This search targets a minimum direct gap of 5.190 eV (within 0.030 eV) for HfO2 (P4_2/nmc), varying the biaxial strain in the (001) plane. All runs use SCAN in GPAW. Before the calculations, the structures were relaxed using LDA. Runs can be performed at 0, +0.75, +1.5 and +2.25 %, but not at any intermediate setting.

The first calculation, at 0 %, yields 5.279 eV.
A value that is too high at an end setting leaves only one direction open. Moving that way, we try +1.5 % next and find 4.947 eV.
By a linear estimate the target lies near +0.40 %. The nearest setting we can use is +0.75 %, which gives 5.130 eV.
We close the search with +0.75 % as the best setting, at 5.130 eV, though it is outside the tolerance. The target of 5.190 eV lies between the results for the neighbours 0 % and +0.75 %, and a straight line between them meets it at about +0.45 %.

Below is a summary of every run so far, listed in the order they were done.

| strain (%) | minimum direct gap (eV) |
|---|---|
| 0 | 5.279 |
| 1.5 | 4.947 |
| 0.75 | 5.130 |